In this section I look for the biaxial strain in the (0001) plane that brings the mean nearest-neighbour distance of PbSb2O6 (P-31m) to 2.0311 Å, within 0.0010 Å, with calculations done in VASP at the r2SCAN level. Only the settings -4.5, -3, -1.5 and 0 % were available for the runs.

At −1.5 %, the first calculation gives 2.0509 Å.

Physics gives a clear hint here: stretching a crystal usually moves its atoms apart. With the value too high, the next setting to try was −4.5 %, and it produced 2.0318 Å.

As this falls within the allowed deviation from 2.0311 Å, the search stopped here, having taken two runs in total.